We are looking among 13 crystals that contain niobium for one with a formation energy of -2.2295 eV/atom, give or take 0.1000 eV/atom. Each candidate is calculated separately with PBEsol in VASP 6.6.1. Here is the mean nearest-neighbour distance of each candidate, as found in earlier calculations.

```
candidate   structure  mean nearest-neighbour distance (Å)
HfNbPb2O6      P4/mmm                               2.1936
Ca2NbBiO6      P4/mmm                               2.2009
TaNbO4           Cmmm                               2.0127
NbVB4            Immm                               1.9526
NbAl2Ru         I-4m2                               2.7534
HfTiNbVO8          Pm                               1.9692
NaNbAg2Te4      I-42m                               2.7041
LiNbS3           R-3c                               2.4152
Nb2Te2O9         Fdd2                               1.8743
Hf3Nb5N8         Pmm2                               2.1981
NbSbS4            I-4                               2.3308
SrCaHfNbO6      F-43m                               2.1722
Nb4Bi2SbAs         Pc                               2.6967
```

Earlier results for crystals that contain niobium show that those with a larger mean nearest-neighbour distance mostly have a higher formation energy. We use this to choose the next candidate.

First up is NbAl2Ru, which gives -0.3515 eV/atom. Above the target, so a smaller mean nearest-neighbour distance is next: Ca2NbBiO6 with 2.2009 Å. Result: -2.1987 eV/atom. This is the crystal we were after, found after two runs.